Matching a wanted mean nearest-neighbour distance within crystals of space group P-3m1

Which of 14 crystals of space group P-3m1 has a mean nearest-neighbour distance of 2.592 Å, within 0.040 Å? I worked through them one at a time with LAK calculations in VASP. Here are the candidates with their known mean atomic mass:

```
candidate    mean atomic mass (u)
Li2PtC2                     46.60
MgBe2P2                     20.86
Nb3Al2Mo3C4                 55.71
Rb2PtC2                     78.01
MgAl2C2                     20.46
Al3RhIr2                    94.72
Be2PbP2                     57.43
Sc2AlN3                     26.49
HfSiO4                      45.10
Rb2PtSi2                    84.44
Rb2PtGe2                   102.26
Li2MnN2                     19.37
Sc2GaN3                     33.61
HfW2C3                      97.03
```

Among crystals of space group P-3m1, a higher mean atomic mass has mostly gone with a larger mean nearest-neighbour distance in earlier results. I relied on that when picking candidates. For Be2PbP2, my first candidate, the mean nearest-neighbour distance is 2.417 Å. To bring the value up, Rb2PtC2 is chosen for its higher mean atomic mass (78.01 u). Result: 2.174 Å. That result for Rb2PtC2 goes against the trend, so the mean atomic mass alone doesn't decide it. I continued from this point. To bring the value up, Rb2PtGe2 is chosen for its higher mean atomic mass (102.26 u). Result: 2.793 Å. The straight line through the last two points hits the target around a mean atomic mass of 94.39 u. Al3RhIr2 is closest among the rest, with 94.72 u, and gives 2.599 Å. That matches 2.592 Å, so this is the crystal I was after, found in four runs.